Biaxial strain in the (001) plane required for a target volume per atom of HfPtGe2 (Pmn2_1)

At which biaxial strain in the (001) plane does the volume per atom of HfPtGe2 (Pmn2_1) reach 17.488 Å³, within 0.030 Å³? Calculations with r2SCAN in VASP answer this. The choice of setting is restricted to -2, -1, 0, +1 and +2 %.

Starting at 0 % gives 17.828 Å³. The current value is too high. It is known that stretching a crystal usually gives it more volume, so the search moves to -2 % and obtains 17.491 Å³. The target 17.488 Å³ is met within the tolerance, which ends the search after two runs.